Which of 9 films that contain tin has an electron affinity of 3.899 eV, within 0.070 eV? The electron affinity is calculated for one candidate at a time with PW91 in VASP 6.6.1. The structures were relaxed with PBE before these calculations. The candidates and their band gaps from earlier calculations are listed in the table.

| candidate | crystal structure | film | band gap (eV) |
|---|---|---|---|
| ScSnSe2I(100) | I-4m2 | 9.0 Å | 1.39 |
| SnPb2SeS2(11-20) | P3m1 | 8.5 Å | 1.10 |
| Sn5Se3S2(11-20) | R-3m | 8.4 Å | 0.89 |
| SnGeSiC(11-20) | P3m1 | 7.5 Å | 0.16 |
| SnS2(001) | Fd-3m | 7.9 Å | 0.99 |
| SnPb2Se2S(11-20) | P3m1 | 8.6 Å | 1.00 |
| ZnSnO3(11-20) | R3c | 10.7 Å | 0.85 |
| GeSn(110) | zinc blende | 6.6 Å, H-capped | 0.84 |
| Si2Sn(11-20) | P3m1 | 6.2 Å, H-capped | 1.48 |

Among films that contain tin, those with a larger band gap mostly have a smaller electron affinity. Earlier results show this. The search uses it.

The first calculation, for SnPb2SeS2(11-20), gives 3.373 eV.

This is below the target. A candidate with a smaller band gap is needed, and Sn5Se3S2(11-20) (0.89 eV) is chosen. It gives 3.790 eV.

By a straight line through the last two results, the target lies near a band gap of 0.84 eV. GeSn(110) comes closest among the rest (0.84 eV) and gives 3.884 eV.

This crystal is the one sought. No further candidates need checking.